The task is to find, among 12 crystals of space group Cmcm, a crystal whose band gap is 0.911 eV to within 0.100 eV. Candidates are computed one by one with PBEsol in VASP.

From earlier calculations, the candidates have these values of mean nearest-neighbour distance:

| candidate | mean nearest-neighbour distance (Å) |
|---|---|
| LiCuO | 1.8377 |
| Na2CrO4 | 1.8397 |
| Li2TeO4 | 1.8835 |
| La3NbO7 | 2.1478 |
| InPO4 | 1.6335 |
| Rb2LiTe3 | 3.1165 |
| Hf2NbN3 | 2.2048 |
| YRe2SiC | 2.1962 |
| LaNi | 2.8005 |
| NaNbO3 | 2.0738 |
| MgAgPO4 | 1.7217 |
| SrPd | 2.9375 |

Among crystals of space group Cmcm, a larger mean nearest-neighbour distance has mostly gone together with a smaller band gap in earlier results, and we use this to choose.

The first candidate is Hf2NbN3, with a band gap of 0.000 eV. The value is below the target, so we turn to a crystal with a smaller mean nearest-neighbour distance. For LiCuO, at 1.8377 Å, the result is 0.858 eV. That matches 0.911 eV within the tolerance, so this crystal is the one sought, found after two runs.